## Identification of a crystal of prescribed electron affinity among films that contain arsenic

The task is to find, among 8 films that contain arsenic, one whose electron affinity equals 4.755 eV within 0.040 eV. Each candidate is calculated in turn with the unnamed plane-wave code at the r2SCAN+D3(BJ)-ATM level. The calculations were performed on structures previously relaxed at the PBE level. For each candidate, the band gap from earlier calculations is given in the table below.

| candidate | crystal structure | film | band gap (eV) |
|---|---|---|---|
| In3As2P(110) | – | 13 Å, P at the surface | 0.8 |
| Ga5As4P(11-20) | R3m | 4.0 Å | 1.9 |
| In3SbAs2(110) | – | 13 Å, Sb at the surface | 0.5 |
| AlInAs2(11-20) | R3m | 6.3 Å | 0.7 |
| Ga3As2P(100) | Imm2 | 6.0 Å | 0.6 |
| Al5GaAs6(10-10) | P31m | 18.2 Å | 1.6 |
| Al2Ga3AsP4(11-20) | R3m | 5.9 Å | 0.7 |
| InAs(110) | – | 13 Å, As at the surface | 0.8 |

In earlier results for films that contain arsenic, the band gap and the electron affinity mostly change in opposite directions: a larger band gap is accompanied by a smaller electron affinity. The choice of candidates follows this trend.

The first candidate is AlInAs2(11-20), and its electron affinity comes out as 4.675 eV. The value falls short of the target. Next, Ga3As2P(100) is chosen for its smaller band gap (0.6 eV), and 4.761 eV is obtained. For Ga3As2P(100), 4.761 eV is found, which satisfies the target. In all, two runs were required.